## Finding the biaxial strain in the (001) plane that gives Ba2CuAg3O4 (C2/m) a target band gap

The task is to find the biaxial strain in the (001) plane that gives Ba2CuAg3O4 (C2/m) a band gap of 1.74 eV, to within 0.01 eV. The runs use rev-vdW-DF2 in CP2K. A relaxation with r2SCAN preceded these calculations and fixed the structures. Calculations are available only at the following settings: -1.2, 0, +1.2 and +2.4 %.

The first run, at 0 %, gives 1.69 eV. The result falls short of the target. A second run at −1.2 %, needed to find the direction, yields 1.74 eV. With this value inside the tolerance, no further runs are needed.